Among 10 crystals that contain nitrogen, the aim was to find one with a band gap of 1.35 eV, within 0.20 eV. Each candidate was calculated separately with revPBE in GPAW. For the geometry, structures that had previously been relaxed with PBEsol were used.

For all candidates, the mean atomic mass was already available, as shown in the table.

```
candidate   structure  mean atomic mass (u)
ZrTiN2         P4/mmm                    42
WMo3N4          P-6m2                    66
Si2N2O         Cmc2_1                    20
BaCSNCl        P2_1/m                    46
TiAl2N3          Pmmn                    24
ScInN2          P-4m2                    47
AlGa2N3            Cc                    35
Si3N4            P31c                    20
Ta5MoC3N3        P3m1                    90
Sc3GaIn2N6       P3m1                    43
```

Earlier results showed a trend for crystals that contain nitrogen: those with a higher mean atomic mass mostly had a smaller band gap. This guided which candidate was tried.

1. The first calculation was for AlGa2N3, and the result was 2.62 eV.
2. To bring the value down, a candidate with a higher mean atomic mass was needed. The choice was ScInN2, at 47 u, and its result was 1.42 eV.

This identified the crystal that had been sought, so no more candidates were checked.